PBE calculations in GPAW are used to find the biaxial strain in the (010) plane at which ZrHfO4 (C2/m) has a strain normal to the plane of 0.5 %, to within 0.1 %. Only the settings -1, -0.5, +0.5 and +1 % are open for runs.

Starting at -1 %, the result is 0.9 %. The last result is too high, and a crystal that is stretched in a plane usually gets thinner across it. The next run therefore uses +0.5 % and gives -0.5 %.

From a linear estimate, the target lies at about -0.57 %. Running the nearest setting, -0.5 %: 0.5 %. This is within the tolerance, so the search ends.